## ZrHf2N2 (R3m) and its density: a scan of pressure

This entry records a search for the pressure that brings the density of ZrHf2N2 (R3m) to 11.36 g/cm³, with a tolerance of 0.02 g/cm³. Each run uses r2SCAN-L in VASP 6.6.1. Calculations are available only at 0, 2.5, 5 and 10 GPa.

The initial calculation, at 0 GPa, returns 11.24 g/cm³. At this stage the result is too low. It is known that pressure raises the density, so the search moved to 5 GPa, which gave 11.49 g/cm³. A straight line through the last two runs reaches the target at about 2.4 GPa. The nearest available setting is 2.5 GPa, which gives 11.37 g/cm³. As this is within the tolerance around the target, the search ends.